Among 12 crystals that contain vanadium, we look for a volume per atom of 9.71 Å³, within 0.20 Å³. One candidate at a time, PBEsol calculations in GPAW 26.7.0 give the volume per atom. The following table gives the mean atomic mass, known in advance, for each candidate.

| candidate | structure | mean atomic mass (u) |
|---|---|---|
| Ta3V7Ge6 | P-62m | 83.45 |
| Li3V3SeS5 | Cm | 34.41 |
| TiVC2 | Pmmm | 30.71 |
| V6GeSn | P-6m2 | 62.12 |
| Ti2NbVO8 | Pmmm | 30.63 |
| HfTaVC3 | Imm2 | 74.40 |
| ZrVC2 | P4/nmm | 41.55 |
| Zr2NbV2Re | C2/m | 93.91 |
| ZrVSi4 | F222 | 42.42 |
| NbVC2 | P-6 | 41.97 |
| TiVB2 | C2/m | 30.11 |
| Zr2TiVSi8 | P2 | 42.16 |

We choose candidates using a trend from earlier results for crystals that contain vanadium: where the mean atomic mass is higher, the volume per atom is mostly larger.

The first candidate is Ti2NbVO8, and its volume per atom comes out as 10.61 Å³.

We need a lower result, so we take TiVB2, with a lower mean atomic mass of 30.11 u. The calculation gives 9.62 Å³.

This is the crystal we look for, and no further candidates are needed.